# Search among crystals that contain gallium for a set density

Search among 14 crystals that contain gallium for a density of 4.24 g/cm³, tolerance 0.20 g/cm³. Method: PBE in VASP 6.6.1, one candidate per run.

The table lists the known mean atomic mass of each candidate.

| candidate | structure | mean atomic mass (u) |
|---|---|---|
| GaRe4 | Im-3m | 162.91 |
| NbGaSe3 | P6/mmm | 79.91 |
| YGa3As2 | P-4m2 | 74.65 |
| GaSi2 | P-6m2 | 41.96 |
| GaS2 | R3m | 44.61 |
| GaP | rock salt | 50.35 |
| Dy3GaS2 | P-62m | 103.56 |
| Al2GaP3 | P-6m2 | 36.10 |
| GaB2As3 | Cmc2_1 | 52.68 |
| Ga4Bi3N | P-43m | 114.98 |
| Ga3SbP2 | P3m1 | 65.48 |
| GaSb4 | P-43m | 111.35 |
| GaAs | zinc blende | 72.32 |
| HfGa2As2 | P4/mmm | 93.56 |

Earlier results for crystals that contain gallium show that a higher mean atomic mass mostly goes with a higher density. This guides the choice.

GaRe4 is calculated first and gives 15.35 g/cm³. Too high. We choose Al2GaP3, with a lower mean atomic mass of 36.10 u. It gives 3.38 g/cm³. The last two results, on a straight line, point to a mean atomic mass of about 45.21 u. GaS2 (44.61 u) is nearest and gives 3.96 g/cm³. A linear estimate puts the target at about 48.72 u in mean atomic mass. The nearest candidate left is GaP, with 50.35 u. Result: 4.87 g/cm³. The search ends here without a match. The expected mean atomic mass lies between 44.61 u and 50.35 u. This follows from the data collected and the rule used to pick candidates. The untried candidates all lie outside this range. GaS2 came closest, with 3.96 g/cm³.